Finding a wanted effective hole mass among crystals that contain antimony

Here we go through 16 crystals that contain antimony, calculating the effective hole mass of one at a time with r2SCAN+rVV10 in VASP 6.6.1, until one reaches 0.657 mₑ within 0.070 mₑ. Before these calculations, all structures had been relaxed with PBE+D3(BJ).

The table below lists the band gap of each candidate, taken from earlier calculations.

| candidate | structure | band gap (eV) |
|---|---|---|
| TaSbCl8 | P2 | 2.185 |
| Bi2Sb2Te2Se3S | Cm | 0.690 |
| YSb3Te6 | R3m | 0.345 |
| Bi2Sb2Te2Se3S | R3m | 0.663 |
| BiSb2AsTe3Se3 | Pm | 0.369 |
| SnSb2O6 | R3 | 1.607 |
| AgSbO2 | P4mm | 0.810 |
| InSbTeSe2 | R3m | 0.431 |
| Sb8Se5S7 | Pm | 1.071 |
| ScSb3Te4Se2 | Pm | 0.625 |
| BiSb3Te2Se4 | Pm | 0.384 |
| BiSbS2I2 | Pmn2_1 | 1.824 |
| BiSbSe3 | C2/m | 0.348 |
| InBi2SbSe6 | R3m | 0.456 |
| LiNbSb2O6 | P4mm | 0.744 |
| SbI3 | R-3 | 2.219 |

The choice is guided by a trend seen in earlier results for crystals that contain antimony: a larger band gap mostly means a larger effective hole mass. For Bi2Sb2Te2Se3S (Cm), the first candidate, the effective hole mass is 0.164 mₑ. We need a higher value, so we choose Sb8Se5S7 with its larger band gap of 1.071 eV. It gives 0.674 mₑ. This crystal meets the target of 0.657 mₑ, so the search stops after two runs.